The aim of this series is to determine at which biaxial strain in the (100) plane the in-plane stress of In2CuAgSe2S2 (P-4) reaches 0.530 GPa, within 0.080 GPa. Calculations with PBE in GPAW are used to answer this. The available settings are limited to -1.6, -0.8, +0.8 and +1.6 %, and calculations at intermediate values are not possible.

The initial run was made at +0.8 % and produced 0.383 GPa.

The value obtained so far is too low. Since more stretching needs more tensile stress, the next run was made at +1.6 %, which gives 0.765 GPa. The search ends without a setting that satisfies the tolerance. The target of 0.530 GPa falls between the results for the adjacent settings +0.8 % and +1.6 %, and both remain outside the tolerance. Of these, +0.8 % comes closest, giving 0.383 GPa. A straight line between the two results would reach the target at about +1.11 %.